Among 9 elemental crystals, one with an elastic constant C44 of 29.9 GPa to within 1.0 GPa was sought. Candidates were calculated one at a time with r2SCAN+D4 in VASP 6.6.1.

From earlier calculations, the volume per atom is already known for every candidate. These values are collected below.

| candidate | structure | volume per atom (Å³) |
|---|---|---|
| As | Pm-3m | 19.53 |
| K | bcc | 75.08 |
| Al | fcc | 15.68 |
| Bi | Pm-3m | 34.04 |
| Mg | fcc | 22.52 |
| Ca | fcc | 42.81 |
| Ba | bcc | 64.68 |
| Si | Pm-3m | 15.92 |
| Sb | Pm-3m | 28.98 |

In earlier results for elemental crystals, a larger volume per atom usually came with a lower elastic constant C44. Candidates were selected with this in mind.

First in line is Bi, yielding 7.5 GPa. Below target. Next is Al, chosen for its smaller volume per atom (15.68 Å³), with the result 53.6 GPa. A linear estimate from the last two results places the target near a volume per atom of 25.12 Å³, so Mg, at 22.52 Å³ the closest among those left, is calculated next. It yields 29.9 GPa. The search thus ends with this crystal, which meets the target within the tolerance.